Among 10 crystals of space group R32, I looked for one with a minimum direct gap of 2.978 eV within 0.100 eV, calculating the minimum direct gap with HSE06 in VASP for one candidate at a time. The crystal structures were relaxed beforehand with r2SCAN. I list below the mean atomic mass of each candidate, which is known in advance.

| candidate | mean atomic mass (u) |
|---|---|
| ScInO3 | 41.55 |
| ScAlO3 | 23.99 |
| BaSc2TiO6 | 37.11 |
| CaZrAl2O6 | 28.13 |
| SrZrAl2O6 | 32.88 |
| SrTiGa2O6 | 37.09 |
| SrSc2B2O7 | 25.93 |
| LaYSc2O6 | 41.37 |
| SrAl2PbO6 | 44.48 |
| Sc2PbB2O7 | 35.89 |

The choice of candidates was guided by earlier results for crystals of space group R32, in which a higher mean atomic mass was mostly accompanied by a smaller minimum direct gap. I started the search with SrAl2PbO6, whose minimum direct gap came out as 0.896 eV. The value falls short of the target. I therefore chose a candidate with a lower mean atomic mass, namely Sc2PbB2O7 (35.89 u), and obtained 5.646 eV. Drawing a straight line through the two most recent points, I expect the target at a mean atomic mass of roughly 40.71 u. I therefore calculated LaYSc2O6, whose mean atomic mass of 41.37 u is the closest left, and obtained 5.637 eV. With the result too high, I selected ScInO3, which has a higher mean atomic mass of 41.55 u. It yielded 4.729 eV. After four runs, the search ends without a match. The results so far, together with the rule that guided the search, place the wanted crystal at a mean atomic mass between 41.55 u and 44.48 u, yet none of the untried candidates falls in that interval. The closest value I obtained was 4.729 eV, for ScInO3.